At which biaxial strain in the (0001) plane does the mean nearest-neighbour distance of WS2 (P6_3/mmc) reach 2.410 Å, within 0.001 Å? We answer this with CHGNet 0.3.0+D3(BJ) calculations in the chgnet package. The calculations can be run at -2, -1, 0, +1 and +2 % and at no other settings.

Starting at 0 %, the result is 2.413 Å.

The value so far is too high. Since stretching a crystal usually moves its atoms apart, the next setting is −1 %, which gives 2.410 Å. This matches the target of 2.410 Å within tolerance. The search stops after two runs.